Finding a match in Debye temperature among crystals that contain silicon

The goal is to find, among 10 crystals that contain silicon, a crystal whose Debye temperature is 341.0 K to within 10.0 K. The Debye temperature was computed with GFN1-xTB in tblite 0.8.0, candidate by candidate. Known mean atomic mass for all candidates:

```
candidate   structure  mean atomic mass (u)
Si9SnC2            P3                  33.0
Si3Ge3Sn2        P3m1                  67.4
Si3Ge4Sn2C        R3m                  62.4
Si2Sn           I-4m2                  58.3
Si10GeSn5          P2                  59.2
Si5Sn2Pb         Cmm2                  73.1
Si3Ge2Sn         Imm2                  58.0
SiGe3C4         P-43m                  36.8
Co3PdSi4           R3                  49.4
TaSi5C6          P31m                  32.8
```

Earlier results for crystals that contain silicon show that a higher mean atomic mass mostly goes with a lower Debye temperature, so that's a useful guide for picking the next candidate.

Si3Ge4Sn2C comes first, at 274.7 K. The value falls short, so the search moves to a lower mean atomic mass. Si3Ge2Sn, with 58.0 u, comes out at 324.9 K. Since the result is below the target, I picked a crystal with a lower mean atomic mass, Co3PdSi4 with 49.4 u, and got 415.4 K. After three runs, I have to report that the search came up empty. The results and the search rule both point to a mean atomic mass somewhere between 49.4 u and 58.0 u, and there's no untried candidate in that interval. Si3Ge2Sn's value of 324.9 K was the nearest we got.